### Tuning the mean nearest-neighbour distance of CoNiW8Si2 (P422) by biaxial strain in the (001) plane

Aim: find the biaxial strain in the (001) plane at which CoNiW8Si2 (P422) has a mean nearest-neighbour distance of 2.4707 Å, within 0.0010 Å. The runs use PBEsol in VASP 6.6.1. Runs can only be done at -4.5, -3, -1.5 and 0 %. Nothing in between is available.

We begin at -1.5 %, which gives 2.4741 Å. Because stretching a crystal usually moves its atoms apart, and the current value is too high, -4.5 % is the setting to try next. It gives 2.4491 Å. The target lies between the results at -4.5 % and -1.5 %, so the next run is at -3 %, between the two. It gives 2.4680 Å. Search ends without a match. The target of 2.4707 Å falls between the results for -3 % and -1.5 %, adjacent settings, and both miss by more than the tolerance. Best available: -3 %, giving 2.4680 Å. Linear interpolation puts the target at roughly -2.3 %.

Table of runs below, listed in the order they were carried out.

```
strain (%)  mean nearest-neighbour distance (Å)
-1.5                                     2.4741
-4.5                                     2.4491
-3                                       2.4680
```